The volume per atom of LiOsO3 (R-3c) as a function of biaxial strain in the (10-10) plane

The aim is to find the biaxial strain in the (10-10) plane that brings the volume per atom of LiOsO3 (R-3c) to 10.082 Å³, within 0.030 Å³. Each run is a PET-MAD-S 1.6 calculation in UPET. For reference, the available settings are -1.5, 0, +1.5 and +3 %, and no others.

Starting at 0 %, the calculation gives 9.744 Å³. A value that is too low calls for a change of setting, and stretching a crystal usually gives it more volume. The next choice is +3 %, with a result of 10.082 Å³. This lies within the tolerance, so the search ends after two runs.